**Finding the biaxial strain in the (0001) plane that sets the band gap of ZnS (wurtzite)**

The task is to find the biaxial strain in the (0001) plane at which ZnS (wurtzite) has a band gap of 2.082 eV, within 0.005 eV. Each trial is a PBEsol+D3(BJ) calculation in GPAW. It should be borne in mind that the atomic positions and cell shapes come from a prior relaxation with r2SCAN. We are restricted to the settings -1, 0, +1 and +2 %, since runs are possible at these and at no others.

The opening run is made at 0 %, and it returns 2.072 eV. We are below the target, but with only one point we cannot say which way to move. A run at +1 % gives 2.052 eV. The direction was wrong, so -1 %, on the opposite side, comes next, giving 2.084 eV. That result is close enough to the target of 2.082 eV, and the search ends after three runs. If we interpolate between the calculated points, exactly 2.082 eV corresponds to about -0.83 %.

All of the calculations discussed so far are summarised below, in the order in which they were made.

| strain (%) | band gap (eV) |
|---|---|
| 0 | 2.072 |
| 1 | 2.052 |
| -1 | 2.084 |